Which of 10 crystals that contain silicon has an elastic constant C33 of 58.57 GPa, to within 10.00 GPa? We calculate the elastic constant C33 with PET-OMat-S in UPET, one candidate at a time.

Earlier calculations have already provided the volume per atom for all candidates. They are collected in the following table.

| candidate | structure | volume per atom (Å³) |
|---|---|---|
| CoRuSi4 | P4/mmm | 14.071 |
| MnFeCo6Si8 | R3 | 10.966 |
| Ti4AlSiC2 | P-6m2 | 13.479 |
| NiPdSi2 | P4mm | 13.024 |
| Si2SnPb5 | P3m1 | 36.012 |
| NbSiC2 | R3m | 12.471 |
| Si3GeSn2C4 | P3m1 | 14.732 |
| TiCo6Si3Ge3 | P6mm | 12.370 |
| SiC | P6_3mc | 10.492 |
| Ti2SiC | R-3m | 13.102 |

To choose the next candidate, we use a trend seen in earlier results for crystals that contain silicon: where the volume per atom is larger, the elastic constant C33 is mostly lower.

First we calculate CoRuSi4 and find 195.02 GPa. This is too high, so we turn to a crystal with a larger volume per atom: Si3GeSn2C4, whose volume per atom is 14.732 Å³. It gives 302.48 GPa. Contrary to the rule of thumb, Si3GeSn2C4 took us further from the target. The volume per atom is evidently not the only factor, so we carry on. Since we are above the target, we choose a crystal with a larger volume per atom. Si2SnPb5, at 36.012 Å³, gives 53.04 GPa. This crystal meets the requirement, which completes the search.